The task is to find which of 14 crystals that contain potassium has a volume per atom of 11.145 Å³, within 0.900 Å³. The volume per atom is calculated for one candidate at a time, with AM05 in SIESTA.

For every candidate, the mean atomic mass is already known. It is given in the table below.

```json
[
  {"candidate": "K2PtH6", "structure": "Fm-3m", "mean atomic mass (u)": 31.0},
  {"candidate": "K2FeCuF6", "structure": "P4/mmm", "mean atomic mass (u)": 31.2},
  {"candidate": "K2HI", "structure": "P4/mmm", "mean atomic mass (u)": 51.5},
  {"candidate": "K2FeCuCl6", "structure": "P4/mmm", "mean atomic mass (u)": 41.0},
  {"candidate": "KCuCl2", "structure": "P4/mmm", "mean atomic mass (u)": 43.4},
  {"candidate": "K2PtBr6", "structure": "Fm-3m", "mean atomic mass (u)": 83.6},
  {"candidate": "K2FeCuH6", "structure": "P4/mmm", "mean atomic mass (u)": 20.4},
  {"candidate": "KCaZrNbO6", "structure": "F-43m", "mean atomic mass (u)": 35.9},
  {"candidate": "KBrO3", "structure": "P2_1/m", "mean atomic mass (u)": 33.4},
  {"candidate": "KRuO4", "structure": "I4_1/a", "mean atomic mass (u)": 34.0},
  {"candidate": "KCaZrBiO6", "structure": "F-43m", "mean atomic mass (u)": 47.5},
  {"candidate": "K2FeCuBr6", "structure": "P4/mmm", "mean atomic mass (u)": 67.7},
  {"candidate": "K4TiO4", "structure": "P-1", "mean atomic mass (u)": 29.8},
  {"candidate": "K4HgAsP", "structure": "R3m", "mean atomic mass (u)": 66.1}
]
```

The choice of candidates is guided by earlier results. For crystals that contain potassium, those with a higher mean atomic mass mostly have a larger volume per atom.

A first calculation for K2PtH6 yields a volume per atom of 15.119 Å³.

This result is too high. A crystal with a lower mean atomic mass is therefore next. This is K2FeCuH6, with a mean atomic mass of 20.4 u. It gives 10.812 Å³.

The tolerance is met. The search ends after two runs.